For Al4In4Sb3AsP4 (R3m), the biaxial strain in the (0001) plane was sought at which the density equals 4.362 g/cm³, within 0.006 g/cm³. The answer was obtained from PBE calculations in the unnamed code. The settings at which runs are possible are limited to -1, -0.5, 0, +0.5 and +1 %.

At -0.5 %, the first run gave 4.327 g/cm³. Because the result so far was too low and stretching a crystal usually lowers its density, -1 % was chosen next. It gave 4.359 g/cm³. The target of 4.362 g/cm³ is met within the tolerance, so no further runs were needed.